We have been working through 14 crystals that contain phosphorus to find one with a density of 3.26 g/cm³, within 0.10 g/cm³, by calculating the density of each candidate in turn with MACE-MPA-0+D3(BJ) in MACE 0.3.16. The following table lists the candidates together with their mean atomic mass, known in advance.

| candidate | structure | mean atomic mass (u) |
|---|---|---|
| AlInSbP | R3m | 73.63 |
| Li9P2N | R-3m | 11.53 |
| Ga4InAs2P3 | R3m | 63.65 |
| Al2InP3 | P3m1 | 43.62 |
| Cd2AsPSe6 | R3 | 80.45 |
| AlGaIn2AsP3 | Pm | 61.77 |
| In2BAs2P | I-4m2 | 70.21 |
| Al4SbAs2P | P3m1 | 51.31 |
| LuNbP2I2 | Pm | 97.27 |
| B6PN5 | P-6m2 | 13.82 |
| GaP3O9 | Cc | 23.59 |
| In5AsP4 | Imm2 | 77.29 |
| Zn2GeP2Cl2 | C2 | 48.03 |
| Al4As3P | Cm | 45.46 |

Within crystals that contain phosphorus, earlier results show the mean atomic mass and the density rising together for the most part, with a higher mean atomic mass mostly meaning a higher density, and this informed the order of the search.

1. The search opened with B6PN5, which gave 2.35 g/cm³.
2. That was lower than wanted, so the search continued with GaP3O9, which has a higher mean atomic mass at 23.59 u. Its result was 3.22 g/cm³.

That matches the target of 3.26 g/cm³, and the search was complete.